### The biaxial strain in the (11-20) plane needed for a given strain normal to the plane of MgO (wurtzite)

Here I looked for the biaxial strain in the (11-20) plane that gives MgO (wurtzite) a strain normal to the plane of −1.6 %, allowing a deviation of 0.4 %. All runs used rigid-ion Morse in LAMMPS 22 Jul 2025. Since the calculations can only be done at -3, -1.5, +1.5 and +3 %, the question really comes down to which of these settings gets closest.

Starting at +3 %, the value is −3.4 %. The current result is too low, and a crystal that is stretched in a plane usually gets thinner across it. Putting those two together, the next setting to try was −1.5 %. It gave 2.0 %.

A linear estimate from the last two runs suggests +1.5 %. I ran the nearest available setting, +1.5 %, and got −1.8 %. This is close enough to the target of −1.6 %, and the search ends after three runs.

So you can follow the steps, I have put all the runs in a table in the order they were made.

| strain (%) | normal strain (%) |
|---|---|
| 3 | −3.4 |
| −1.5 | 2.0 |
| 1.5 | −1.8 |